Selecting among crystals of space group I-4m2 by formation energy

The search asks which of 13 crystals of space group I-4m2 has a formation energy of -1.43 eV/atom, within 0.10 eV/atom. The formation energy is calculated with MACE-MPA-0 in MACE, one candidate at a time.

The following table lists the candidates together with their volume per atom, which earlier calculations had already provided.

| candidate | volume per atom (Å³) |
|---|---|
| GaIn2Sb2P | 30.627 |
| ThGaSi | 21.325 |
| In2CuAsSe2 | 26.858 |
| NbAl2Ni | 14.907 |
| ZrSi2Ge3 | 23.749 |
| TiMnN | 11.388 |
| NaLiLu2O4 | 12.461 |
| Zr2HfSiO8 | 12.574 |
| LaFePtSi2 | 17.368 |
| SnAsO4 | 13.414 |
| ScNbSiGeO8 | 11.281 |
| HfCoNiSi2 | 13.560 |
| Ge5C | 18.824 |

Earlier results for crystals of space group I-4m2 show that those with a larger volume per atom mostly have a higher formation energy, and this guided the choice of candidates.

Calculating Zr2HfSiO8 first yields a formation energy of -3.26 eV/atom. To bring the value up, the search turns to ThGaSi, which has a larger volume per atom of 21.325 Å³. Its result is -0.65 eV/atom. A straight line through the last two results puts the target at a volume per atom of about 18.710 Å³. Of the candidates left, Ge5C comes closest, with 18.824 Å³, and gives 0.34 eV/atom. With Ge5C, the result moved the wrong way despite the rule of thumb, so other factors besides the volume per atom play a part. The search is continued. Since the value lies above the target, the search moves to a smaller volume per atom and takes SnAsO4 (13.414 Å³), which yields -1.39 eV/atom. This crystal is therefore the one the search was looking for, found after four runs.